The runs below search 9 crystals that contain oxygen for one with a density of 4.45 g/cm³, within 0.10 g/cm³. Candidates are taken in turn, and each is calculated with PBE in VASP. For every candidate, the mean atomic mass is known in advance and is listed in the following table.

```
candidate    structure  mean atomic mass (u)
LuTiSO6           P312                 38.99
Sr2VInO6        P4/mmm                 43.70
Sc2O3             Ia-3                 27.58
Pb2P2O7          Fd-3m                 53.49
SrCaTiNbO6       F-43m                 36.45
Sr2Au3Sb3O8        R32                 78.71
Cd3BiO8           R-3m                 56.18
Sr2TlCuO5       P4/mmm                 58.13
CaZrO3            Imma                 35.86
```

In earlier results for crystals that contain oxygen, a higher density mostly appears together with a higher mean atomic mass, and the search used this relation to decide which candidates to calculate.

The search starts with Sr2Au3Sb3O8, whose density comes out at 8.29 g/cm³. To bring the value down, the search turns to LuTiSO6, which has a lower mean atomic mass of 38.99 u. Its result is 5.86 g/cm³. Being above the target, this calls for a lower mean atomic mass. The next candidate is therefore CaZrO3, whose mean atomic mass of 35.86 u leads to 4.46 g/cm³. This crystal is the one that was looked for, and the search stopped here.